Which biaxial strain in the (001) plane brings the maximum zone-centre phonon frequency without LO shift of BN (zinc blende) to 1082.2 cm⁻¹, within 5.0 cm⁻¹, can be answered with PBEsol calculations in Quantum ESPRESSO 7.5, and that is what was done here. Only -4.5, -3, -1.5 and 0 % are available as settings for the runs.

The search begins at 0 %, which gives 1046.7 cm⁻¹. The first run used the setting at the very end of the range, and its result was too low, so the search continued with the settings on the only side left, beginning with −1.5 %. It gave 1080.5 cm⁻¹. This is close enough to the target of 1082.2 cm⁻¹, and the search ends after two runs.